I looked for a crystal with a maximum zone-centre phonon frequency without LO shift of 759.57 cm⁻¹, within 20.00 cm⁻¹, among 15 crystals of space group R3m, working through them one at a time with MACE-MPA-0 in MACE 0.3.16.

From earlier calculations, the volume per atom of each candidate is already known, as the table below shows.

| candidate | volume per atom (Å³) |
|---|---|
| MnFeNiPt | 12.924 |
| Sc2GaPt8Sb | 17.910 |
| B5Sb2AsP2 | 14.822 |
| GaIn3As4 | 28.318 |
| In7As2P5 | 27.513 |
| B2PN | 8.990 |
| Hf2V2N3 | 11.314 |
| SrLi3AuSb2 | 22.395 |
| Ta2NbCo9 | 12.188 |
| ZnRuAs2 | 22.000 |
| HfTi4Cr2N7 | 9.707 |
| TaNb3B3C | 12.021 |
| MgZn2CdO4 | 13.416 |
| RbLuSO | 20.991 |
| NaBiSe2 | 35.318 |

Since earlier results for crystals of space group R3m show that a larger volume per atom mostly comes with a lower maximum zone-centre phonon frequency without LO shift, I let this guide the choice. My first choice was Hf2V2N3, and its maximum zone-centre phonon frequency without LO shift turned out to be 513.12 cm⁻¹. The value fell short, so I went on to B2PN, whose volume per atom of 8.990 Å³ is smaller. It came out at 766.79 cm⁻¹. This is therefore the crystal the search was meant to find, reached after two runs.